I sought the strain along [001] under uniaxial stress at which the band gap of GeO2 (rutile) reaches 1.75 eV within 0.02 eV, using PBEsol calculations in Quantum ESPRESSO. Calculations can be carried out only at the following settings: -1.5, -0.75, 0, +0.75 and +1.5 %.

The initial calculation at +0.75 % resulted in 1.49 eV. With the result below the target and no direction yet known, I tried -0.75 % next, which gave 1.65 eV. A straight line through the last two runs reaches the target at about -1.69 %. The nearest available setting is -1.5 %, which gave 1.74 eV. The result agrees with the target within the tolerance, and the search was complete after three runs.